This section searches 9 crystals of the CdI2 type for a volume per atom of 19.47 Å³ within 0.70 Å³, calculating one candidate at a time with PBEsol in VASP 6.6.1. The following table lists the candidates together with the mean atomic mass of each, already known.

| candidate | mean atomic mass (u) |
|---|---|
| FeI2 | 103 |
| CeO2 | 57 |
| RuS2 | 55 |
| Fe2Pt | 102 |
| MnBr2 | 72 |
| PtTe2 | 150 |
| MgI2 | 93 |
| VSe2 | 70 |
| NbH2 | 32 |

In earlier results for crystals of the CdI2 type, the mean atomic mass and the volume per atom mostly rise together, a higher mean atomic mass corresponding to a larger volume per atom. This trend directs the search.

1. The search begins with NbH2. Its volume per atom is 11.44 Å³.
2. Since the value is too low, the search moves to a higher mean atomic mass and takes VSe2 (70 u), which yields 19.11 Å³.

This is the crystal that was looked for, and the search stops here.